Let's find, for K2SiF6 (Fm-3m), the strain along [001] under uniaxial stress at which the transverse strain is -0.25 %, allowing 0.05 % either way. The calculations are done with PBE in VASP. Before guessing, remember that the setting can only be -1.6, -0.8, +0.8 and +1.6 %, because those are the runs we are able to do.

The first run, at -1.6 %, gives 0.50 %. With the value too high, and given that a crystal that is stretched in one direction usually shrinks across it, the next setting to try is +0.8 %. It gives -0.24 %. That is within the tolerance, so we stop.